The question is which strain along [110] under uniaxial stress brings the Fermi velocity of BaHfZn2 (P4/mmm) to 4.183 ×10⁵ m/s, within 0.006 ×10⁵ m/s. Calculations with PBEsol in VASP 6.6.1 answer it. The available settings are -2, -1, 0 and +1 %. No others can be run.

The search starts at +1 %. The result is 4.061 ×10⁵ m/s. The first setting lay at the edge of the range. The resulting value was too low. The search could only continue in one direction. It continued with −1 %. The value there is 4.110 ×10⁵ m/s.

The last step helped but fell short. At −2 %, further along, the result is 4.179 ×10⁵ m/s. The result lies within the tolerance. No further runs are needed.